Objective: a degree of spin polarisation near the Fermi level of 62.7 % ± 3.0 % among 13 crystals that contain strontium. Method: rSCAN in VASP 6.6.1, one candidate per run. All structures were first relaxed with PBEsol and then used as input.

Values of mean atomic mass, available for all candidates, are given in the following table.

```
candidate                  mean atomic mass (u)
BaSrRu2O6 (Fm-3m)                          52.3
SrRu2PbO6 (Fm-3m)                          59.3
Sr2ZrOsO6 (P4/mmm)                         55.3
SrVO3 (cubic perovskite)                   37.3
Sr2CdMoS6 (I4/m)                           57.6
Sr2ZrRuO6 (P4/mmm)                         46.4
SrMn2PbO6 (Fm-3m)                          50.1
RbSrFe4As4 (C2/m)                          69.6
SrFePt (Imma)                             112.8
SrRuO3 (cubic perovskite)                  47.3
Sr2Fe2S2OF2 (I4/mmm)                       45.0
Sr2FeRuO6 (P4/mmm)                         42.8
CsSrFe4As4 (C2/m)                          74.4
```

Guiding rule, from earlier results for crystals that contain strontium: the mean atomic mass and the degree of spin polarisation near the Fermi level mostly move in opposite directions, so a higher mean atomic mass points to a lower degree of spin polarisation near the Fermi level.

1. Starting with Sr2ZrRuO6, the calculated degree of spin polarisation near the Fermi level is 90.1 %.
2. The value exceeds the target. Next is SrRu2PbO6, which has a higher mean atomic mass (59.3 u). Result: 61.7 %.

The search ends here with this crystal. Total: two runs.